# Solution: a crystal among crystals that contain titanium with a set minimum direct gap

Which of 10 crystals that contain titanium has a minimum direct gap of 1.96 eV, within 0.06 eV? The minimum direct gap is calculated with PBE in Quantum ESPRESSO, one candidate at a time.

From earlier calculations we know the mean nearest-neighbour distance of each candidate. These values are collected below.

```
candidate   structure  mean nearest-neighbour distance (Å)
Sr2TiSnO6      P4/mmm                                2.143
ZrTi3O8            Cm                                1.887
ZrHfTi2O8          P2                                1.962
BaCaTi2O6        Imm2                                2.012
Ba2SrTi3O9       Cmmm                                2.152
TiGe2O6            C2                                1.766
BaTi3Pb2O9       Cmmm                                2.152
ZrTiSn2O6       Fm-3m                                2.158
TiSiO4          P-3m1                                1.698
TiRuO3            R3c                                1.981
```

Among crystals that contain titanium, a larger mean nearest-neighbour distance mostly goes with a smaller minimum direct gap, according to earlier results. We use this to choose the next candidate.

The search starts with TiGe2O6, which gives 4.10 eV.

Since the value is too high, we choose Sr2TiSnO6, whose mean nearest-neighbour distance is larger, at 2.143 Å. Its result is 2.33 eV.

Too high. A larger mean nearest-neighbour distance should help, so the next candidate is ZrTiSn2O6, with a mean nearest-neighbour distance of 2.158 Å. It gives 1.82 eV.

Since the value is too low, we choose Ba2SrTi3O9, whose mean nearest-neighbour distance is smaller, at 2.152 Å. Its result is 1.99 eV.

Its value matches the target of 1.96 eV within the tolerance, and the search stops after four runs.